Which of 9 crystals of space group R3 has a band gap of 2.610 eV, within 0.100 eV? The band gap is calculated one candidate at a time with HSEsol in VASP 6.6.1. The geometries used here come from a prior PBE relaxation.

The candidates and their known mean atomic mass are listed here.

| candidate | mean atomic mass (u) |
|---|---|
| Y3AlO6 | 39 |
| AlB5N6 | 14 |
| Li2TiWO6 | 34 |
| ZrFe2PbO6 | 51 |
| LuTaPb2O6 | 87 |
| NaTeH6O6F | 18 |
| Fe4TeS7 | 48 |
| AlGa3O6 | 33 |
| ScAlGa2O6 | 31 |

The choice is guided by earlier results for crystals of space group R3. In these, the band gap is mostly smaller where the mean atomic mass is higher. The first candidate is ZrFe2PbO6. Its band gap comes out at 2.733 eV. Too high. Next is LuTaPb2O6, whose mean atomic mass is higher at 87 u. The result is 2.587 eV. This is the crystal sought. The search ends after two runs.